# A crystal of required mean nearest-neighbour distance, sought among crystals that contain nitrogen

Among 8 crystals that contain nitrogen, one is sought whose mean nearest-neighbour distance lies within 0.020 Å of 1.985 Å. The mean nearest-neighbour distance is obtained candidate by candidate from PBE calculations in VASP 6.6.1. The following table gives the known mean atomic mass of every candidate.

| candidate | structure | mean atomic mass (u) |
|---|---|---|
| Al4Ga4AsN7 | Pm | 35 |
| ZnSnN2 | Pna2_1 | 53 |
| Ba6Bi2PN | P-3m1 | 129 |
| In8Sb3N5 | Pm | 85 |
| AlNO4 | P3_121 | 17 |
| YScGaInN4 | Pmm2 | 47 |
| Ta3Nb3C2N4 | Pm | 75 |
| Mg2InN | Cmcm | 44 |

The choice is guided by earlier results for crystals that contain nitrogen, in which a higher mean atomic mass is mostly accompanied by a larger mean nearest-neighbour distance.

Starting with Mg2InN, one obtains 2.340 Å. With the result above the target, AlNO4 follows, having a mean atomic mass of 17 u, which is lower. Its result is 1.449 Å. From the last two results, a linear estimate suggests a mean atomic mass of about 33 u. The remaining candidate nearest to this is Al4Ga4AsN7 (35 u), giving 1.960 Å. Outcome: no match found. The results gathered, taken together with the rule that steered the search, place the mean atomic mass of the wanted crystal between 35 u and 44 u. No remaining candidate has a mean atomic mass in that interval. Closest result: Al4Ga4AsN7, with 1.960 Å.